We want to find, among 12 crystals of three elements, one with a Debye temperature of 322 K, give or take 10 K. I calculate the Debye temperature with SevenNet-0 in SevenNet for one candidate after the other.

We already have the mean nearest-neighbour distance of each candidate from earlier calculations. I have listed them here:

| candidate | structure | mean nearest-neighbour distance (Å) |
|---|---|---|
| NbRuO4 | P2_1/c | 2.0350 |
| Cu2AgSn | Amm2 | 2.7404 |
| ScAl3O6 | R-3 | 1.9022 |
| Nb3MoN4 | P-6m2 | 2.1959 |
| Si2Sn2Pb | R3m | 2.6435 |
| Fe7CoPt8 | Cmmm | 2.6481 |
| Co4RuMo3 | C2 | 2.3993 |
| Ag2SiF6 | Fm-3m | 1.9601 |
| LiTlF4 | R-3m | 2.0940 |
| AlAuTe2 | P3m1 | 2.6629 |
| Cr3GaN | Pm-3m | 2.0718 |
| Ta3RuO8 | R-3 | 2.0310 |

Earlier results for crystals of three elements show that those with a larger mean nearest-neighbour distance mostly have a lower Debye temperature, so I used that to guide the choice.

First came ScAl3O6. Its Debye temperature came out at 820 K. The value is too high, so the next choice was Cu2AgSn, whose mean nearest-neighbour distance is larger at 2.7404 Å. It came out at 186 K. Drawing a straight line through the last two results, the target should lie near a mean nearest-neighbour distance of 2.5606 Å. The closest remaining candidate is Si2Sn2Pb (2.6435 Å), which gave 158 K. Here the rule of thumb failed: Si2Sn2Pb moved the result away from the target. Other things besides the mean nearest-neighbour distance play a part, and the search went on. Since the result is below the target, I moved to a smaller mean nearest-neighbour distance and took Nb3MoN4 (2.1959 Å), which gave 433 K. A linear estimate from the last two results points to a mean nearest-neighbour distance of about 2.3766 Å. I took Co4RuMo3, the nearest of those left with 2.3993 Å, and got 327 K. Since that is close enough to 322 K, this crystal is the one the search was meant to find, and the search ends after five runs.